## Screening crystals that contain niobium for formation energy

Among 11 crystals that contain niobium, one with a formation energy of -2.6920 eV/atom, to within 0.1000 eV/atom, is sought. Each candidate is calculated in turn with PBEsol in the unnamed code. For each candidate, the mean nearest-neighbour distance is known from earlier calculations:

```
candidate,structure,mean nearest-neighbour distance (Å)
NbVN2,P-62m,2.1261
LuNbO4,P-4m2,2.0618
Nb2AsP,Pc,2.5446
TaNbBi2,Imm2,2.8505
SrNbAl2O6,I-42m,1.9746
HfNbSi,P3m1,2.5572
Ba2SrCaNb2O9,P-3m1,2.1412
TaNb2Co3,Cm,2.4899
TaNb2Co7Mo3,R3m,2.4670
NbNi4P2,P4_2/mnm,2.2544
ZrNb3N4,P-6m2,2.1962
```

The choice among crystals that contain niobium is guided by earlier results. Within crystals that contain niobium, a larger mean nearest-neighbour distance mostly comes with a higher formation energy.

The first candidate is TaNb2Co7Mo3, with a formation energy of -0.1624 eV/atom.

This is too high, so a crystal with a smaller mean nearest-neighbour distance is next: SrNbAl2O6, at 1.9746 Å. It gives -2.7318 eV/atom.

The search ends with this crystal, which meets the target of -2.6920 eV/atom after two runs.